A search was made among 11 crystals of space group P4/mmm for an elastic constant C33 of 284 GPa, within 20 GPa, with each candidate calculated in turn using PET-MAD-S 1.6 in UPET 0.3.1.

Values of the volume per atom for each candidate were available from earlier calculations and are listed in the following table.

```
candidate	volume per atom (Å³)
NbWCN	10.69
CsMg4AsN2	19.93
LaIn2Sn	26.66
MgSnTeSe	26.90
HfTa3C4	11.40
Rb4HCl3	34.75
HfTiN2	10.71
Sc2AlN3	10.40
ZnSnSeS	21.73
Pt5PbSb	18.37
NaSnBr2F	30.60
```

The choice of candidates was guided by earlier results for crystals of space group P4/mmm, in which the elastic constant C33 was mostly lower where the volume per atom was larger.

1. The search began with HfTa3C4, which gave an elastic constant C33 of 595 GPa.
2. The value lay above the target, so the search moved to a larger volume per atom. For ZnSnSeS, with 21.73 Å³, the calculation gave 105 GPa.
3. A linear estimate based on the last two results gave a volume per atom of about 17.96 Å³. The candidate Pt5PbSb, with 18.37 Å³, was closest and resulted in 184 GPa.

The search, which comprised three runs in total, did not produce the wanted crystal. Its guiding rule and the results obtained up to that point required a volume per atom from 11.40 Å³ to 18.37 Å³, and no remaining candidate met this condition. The nearest result, 184 GPa, belonged to Pt5PbSb.